For In6TeSe4S (Cm), I want the biaxial strain in the (001) plane that puts the minimum direct gap at 1.28 eV, within 0.03 eV. The runs use PBE+D3(BJ) in VASP. Only the settings -3.6, -2.4, -1.2 and 0 % can be calculated here.

The run at 0 % comes first and gives 0.77 eV.

The first run uses the setting at one end of the range and gives a value that is too low. Only settings on one side remain, so −1.2 % comes next. It gives 0.93 eV.

A linear estimate from the last two runs puts the target near −3.8 %, so I run at −3.6 %, the closest available setting. It gives 1.27 eV.

It meets the target of 1.28 eV within the tolerance, so I made no further runs.